Here, 12 crystals of three elements are candidates. One of them should have a bulk modulus of 77 GPa, within 6 GPa. The candidates are calculated one by one with LAK, using VASP.

Earlier calculations give the following values of volume per atom for the candidates.

```
candidate                   volume per atom (Å³)
Al4AsP3 (P-43m)                             21.4
GaAlP2 (P-4m2)                              20.9
Li4IBr3 (Pm-3m)                             23.1
HfPtSi (half-Heusler)                       18.9
SnPbO3 (cubic perovskite)                   13.8
SrHfSe3 (cubic perovskite)                  28.7
Al4As3P (Pmm2)                              22.8
Ba4Se3S (Pm-3m)                             36.9
BeSeO4 (I-4)                                12.9
Li4I3Br (Pm-3m)                             26.8
Li2IBr (P4/mmm)                             25.0
Al4As3P (P-43m)                             22.8
```

For crystals of three elements, earlier results indicate that a larger volume per atom mostly goes with a lower bulk modulus. The candidates are chosen with this in mind.

A first calculation is made for Li4I3Br. It gives 22 GPa. This is too low. So a crystal with a smaller volume per atom is taken next: HfPtSi, with 18.9 Å³. It gives 168 GPa. A linear estimate points to a volume per atom of about 23.8 Å³. Among the remaining crystals, Li4IBr3 is closest (23.1 Å³). For it, 26 GPa is found. From a straight line through the last two results, about 21.6 Å³ is expected for the volume per atom. Al4AsP3 is nearest among those left, with 21.4 Å³. It gives 86 GPa. This is too high. So a crystal with a larger volume per atom is taken next: Al4As3P (Pmm2), with 22.8 Å³. It gives 77 GPa. The crystal sought has therefore been found.